Here's a search for the biaxial strain in the (10-10) plane at which K2BiSbO6 (R3) has a mean nearest-neighbour distance of 2.157 Å (tolerance 0.001 Å). All runs are PBEsol, done in SIESTA 5.4.2. Keep in mind that runs are only possible at -4.5, -3, -1.5 and 0 %, so the answer has to be one of those settings.

I started at 0 % and got 2.174 Å.

The value so far is too high. Since stretching a crystal usually moves its atoms apart, the next setting to try is -3 %, which gave 2.157 Å.

That sits within the tolerance of the target, so no further runs are needed. Total: two runs.